We look for the shear strain between [0001] and [11-20] at which Li2TaSbO6 (R3) has a minimum direct gap of 3.43 eV, within 0.01 eV. The runs use PBEsol in VASP 6.6.1. The available settings are 0, +1.5, +3 and +4.5 %. No other settings can be run.

At 0 %, the first run gives 3.52 eV.

The first run used an end setting and gave a value that was too high. Only settings on one side remain. The next is +3 %, which gives 3.44 eV. The value is close enough. The search ends after two runs.